The task is to find, among 10 crystals that contain oxygen, one with a Young's modulus of 132 GPa within 4 GPa. Candidates are calculated one by one with MACE-MPA-0 in MACE 0.3.16. The following table lists the formation energy for every candidate, taken from earlier calculations.

\begin{tabular}{lr}
\hline
candidate & formation energy (eV/atom) \\
\hline
Zn4CdO5 (R3m) & -1.46 \\
BaSnTeO2 (P4/mmm) & -1.19 \\
Si2GeSn3O12 (P1) & -2.02 \\
Sc2AlGaO6 (P-6m2) & -3.13 \\
Sr3PbO (Pm-3m) & -1.52 \\
Na2Ga2Si3GeO12 (P1) & -2.43 \\
InCuIr4O8 (F-43m) & -0.70 \\
MgZnSi2O6 (C2/c) & -2.69 \\
Sr2AlO4 (I4/mmm) & -2.81 \\
TiSnPb2O6 (I4mm) & -1.99 \\
\hline
\end{tabular}

Earlier results for crystals that contain oxygen show that those with a higher formation energy mostly have a lower Young's modulus. This guides the choice among the candidates. The calculation for Zn4CdO5 comes first and yields 92 GPa. Too low, so the search moves to a lower formation energy. The choice is TiSnPb2O6, with -1.99 eV/atom, which gives 49 GPa. The result for TiSnPb2O6 moved away from the target, against the rule of thumb, so the formation energy is not all that counts. Since the value lies below the target, Sr2AlO4 is chosen next for its lower formation energy of -2.81 eV/atom. It yields 133 GPa. This is the crystal that was looked for, and the search stops here.